We want the band gap of ScAuCl4 (C2/m) to be 0.869 eV, within 0.020 eV. The question is which pressure gives this. Calculations with PBEsol in GPAW answer it. All structures were first relaxed. This was done with PBE+D3(BJ). A calculation is possible at 0, 1.5, 3 and 6 GPa, but at no other setting.

At 0 GPa, the first calculation gives 1.036 eV. Step 2. The value from the first run is too high. That run used an end setting, so all remaining settings lie on one side of it. We take 3 GPa next. The result is 0.765 eV. Fit a straight line to the last two points. The target falls at about 1.8 GPa. So the next run is at 1.5 GPa. It gives 0.861 eV. This is within the tolerance, so the search ends.

All runs so far are collected in the following table, in order.

```
pressure (GPa)  band gap (eV)
0                       1.036
3                       0.765
1.5                     0.861
```